**Searching films that contain tungsten for a given density of states near the Fermi level**

Goal: find, among 14 films that contain tungsten, a crystal with a density of states near the Fermi level of 0.829 states/eV per atom, within 0.030 states/eV per atom. We run PBE in VASP on one candidate at a time.

Let's start from what we have: the mean nearest-neighbour distance of every candidate, known from earlier calculations.

| candidate | crystal structure | film | mean nearest-neighbour distance (Å) |
|---|---|---|---|
| MgW(100) | – | 12 Å, Mg at the surface | 2.7020 |
| W3Si5Ge(010) | Fmm2 | 13.8 Å | 2.5564 |
| Rh3W(0001) | P6_3/mmc | 8.8 Å | 2.5987 |
| NbW(010) | Cmme | 6.9 Å | 2.7546 |
| NbWMo(100) | Fmm2 | 8.0 Å | 2.5986 |
| WC(10-10) | NiAs type | 5.1 Å | 2.1225 |
| WP2(100) | Cmc2_1 | 9.6 Å | 2.2768 |
| TaW2CN2(010) | Amm2 | 8.8 Å | 2.1363 |
| WSi2(001) | I4/mmm | 15.7 Å | 2.5845 |
| Ta2W(110) | P4/mmm | 6.9 Å | 2.7671 |
| NbW2(100) | I4/mmm | 6.4 Å | 2.6449 |
| IrWO4(010) | Cmmm | 6.8 Å | 1.9813 |
| W3Mo2(010) | Fmmm | 9.0 Å | 2.6881 |
| TiWO4(100) | Cmmm | 13.4 Å | 1.9278 |

Looking at earlier results for films that contain tungsten, we see that a larger mean nearest-neighbour distance usually comes with a higher density of states near the Fermi level. That tells us where to look. The first candidate is Ta2W(110), which gives 1.174 states/eV per atom. The value being too high, the search turns to WP2(100), which has a smaller mean nearest-neighbour distance (2.2768 Å). Its calculated value is 0.605 states/eV per atom. The linear estimate from the last two results says mean nearest-neighbour distance should be about 2.4698 Å. We take W3Si5Ge(010), with 2.5564 Å, the closest left, and get 0.490 states/eV per atom. So W3Si5Ge(010) took us further from the target, even though mean nearest-neighbour distance said otherwise. Mean nearest-neighbour distance is only a rough guide, and the search continues. Since the result is below the target, we pick NbW(010) with its larger mean nearest-neighbour distance of 2.7546 Å. That gives 0.998 states/eV per atom. Fitting a straight line through the last two results, we'd want a mean nearest-neighbour distance of roughly 2.6887 Å. W3Mo2(010) comes closest among the rest at 2.6881 Å. It gives 0.850 states/eV per atom. So the search stops here: this crystal is the one, found after five runs.